The search described here concerns the share of Ni replaced by Pt at which the Debye temperature of YFeNi4 (P-6m2) attains 244 K, allowing a deviation of 4 K. It relies on calculations with SevenNet-0, run in SevenNet. For this purpose, computations are limited to the values 25, 50, 75 and 100 %.

The first run, at 100 %, gives 228 K.

A result below the target at the outermost setting leaves only one direction open for the search. The calculation proceeds to 75 %, which gives 247 K.

The target is thereby reached within the tolerance, and the search closes after two runs.

An interpolation between the runs indicates that exactly 244 K corresponds to about 78.9 %.